Matching a prescribed bulk modulus within crystals that contain rhenium

This section identifies which of 10 crystals that contain rhenium has a bulk modulus of 62 GPa, within 1 GPa. The bulk modulus is calculated for one candidate at a time with PBE+D3(BJ) in VASP 6.6.1. Values of formation energy for the candidates, obtained in earlier calculations, are collected in the table below.

```
candidate,structure,formation energy (eV/atom)
ReSeS,P6_3mc,-0.25
ReTeSe,P-3m1,0.07
Re2SeS3,P3m1,-0.31
Re2Se3S,P3m1,-0.17
ReTeS,P6_3mc,-0.10
Re2Se3S,P-3m1,-0.17
ReMoTe2S2,P3m1,-0.34
ReTeS,P-6m2,-0.06
ReSnS4,P-6m2,-0.26
TaReS4,Pm,-1.01
```

Among crystals that contain rhenium, a higher formation energy has in earlier results mostly gone together with a lower bulk modulus, and the selection follows this relation.

The initial calculation, for ReSeS, yields 56 GPa. As the result falls short of the target, the next candidate has a lower formation energy. This is Re2SeS3, at -0.31 eV/atom, which gives 50 GPa. Contrary to the guide, the result for Re2SeS3 lies further from the target. The formation energy alone does not decide the outcome, so the search proceeds. A result below the target calls for a crystal with a lower formation energy. The next candidate, TaReS4 (-1.01 eV/atom), gives 62 GPa. This crystal is therefore the one sought, and the search ends.